The task is to find, among 9 crystals that contain antimony, one whose density is 5.3 g/cm³, within 0.1 g/cm³. Candidates are calculated one after another with PBEsol in VASP. For each candidate, the mean atomic mass is known in advance:

```
candidate      structure  mean atomic mass (u)
Sn2Sb2O7          P2_1/c                 53.90
In8SbAs4P3           R3m                 89.56
In3AgSb2Te2        P-4m2                118.88
Al5Ga3In2Sb10         Pm                 89.57
Al5Sb3AsP            R3m                 60.61
Al2Ga2InSb5         Imm2                 91.70
SbAsTe2Se             C2                106.17
Mg6Sb3As              Cm                 58.60
AlIn3Sb2As2         Cmm2                 95.60
```

The choice is guided by earlier results for crystals that contain antimony, where a higher mean atomic mass mostly went along with a higher density.

1. The first candidate is Sn2Sb2O7, with a density of 4.7 g/cm³.
2. That's too low, so next is a crystal with a higher mean atomic mass: Al5Sb3AsP, at 60.61 u. It gives 3.9 g/cm³.
3. Contrary to the rule of thumb, Al5Sb3AsP takes us further from the target. The mean atomic mass is clearly not the only factor, and we continue. Because the result is too low, SbAsTe2Se is calculated next. Its mean atomic mass of 106.17 u is higher, and it yields 6.2 g/cm³.
4. Drawing a straight line through the two latest results gives a mean atomic mass of about 88.34 u. We take In8SbAs4P3, at 89.56 u the closest of those left, and get 5.3 g/cm³.

That matches the target within the tolerance. This crystal is the one we were looking for.